# A target longitudinal speed of sound among crystals that contain phosphorus

This section looks for a crystal among 10 crystals that contain phosphorus whose longitudinal speed of sound is 7.65 km/s, give or take 0.10 km/s. Candidates are calculated one by one with r2SCAN in VASP 6.6.1.

The table below summarizes what earlier calculations give for the mean nearest-neighbour distance of each candidate.

| candidate | mean nearest-neighbour distance (Å) |
|---|---|
| Al2CuPSe2 (I-4m2) | 2.39 |
| NiP2 (Pa-3) | 2.20 |
| B4AsP3 (Amm2) | 1.97 |
| K5Sr2P3 (I4/mmm) | 3.29 |
| Y3AlP4 (Pm-3m) | 2.79 |
| ScNiP (half-Heusler) | 2.45 |
| Ga3SbP2 (P3m1) | 2.40 |
| B3SbAsP (Cm) | 2.03 |
| BaNbPO2 (P4/mmm) | 2.34 |
| Cd2Ge2AsP3 (C2) | 2.40 |

Earlier results for crystals that contain phosphorus show that those with a larger mean nearest-neighbour distance mostly have a lower longitudinal speed of sound, which helps guide the choice here.

First up is Cd2Ge2AsP3, which gives 4.99 km/s.

That is too low, so we turn to a crystal with a smaller mean nearest-neighbour distance: B4AsP3, whose mean nearest-neighbour distance is 1.97 Å. It gives 10.28 km/s.

From a linear estimate based on the last two results, the target lies at a mean nearest-neighbour distance of about 2.18 Å. Among those left, NiP2 is nearest (2.20 Å) and gives 7.87 km/s.

A linear estimate through the two most recent results gives a mean nearest-neighbour distance of about 2.22 Å. Of the candidates still available, BaNbPO2 lies nearest at 2.34 Å, and its result is 6.44 km/s.

Where does this leave the search? Judging by the results and the rule used to choose candidates, the wanted mean nearest-neighbour distance lies between 2.20 Å and 2.34 Å. None of the remaining candidates sits in that window, so the search ends after four runs. The best we found was 7.87 km/s for NiP2.